Finding the pressure at which Si5Ge6Pb (P3m1) reaches the wanted mean nearest-neighbour distance

The task is to find the pressure giving Si5Ge6Pb (P3m1) a mean nearest-neighbour distance of 2.4435 Å, to within 0.0009 Å. Runs are done with BEEF-vdW in VASP. The available settings are limited to 0, 0.5, 1 and 1.5 GPa.

We start at 0 GPa and obtain 2.4616 Å. It is known that pressure usually brings the atoms closer together. With the value too high, the next setting is 0.5 GPa, and it gives 2.4553 Å.

A linear estimate from the last two runs puts the target near 1.44 GPa. We run at 1.5 GPa, the closest available setting, and get 2.4432 Å. This is within tolerance of the target, so the search ends.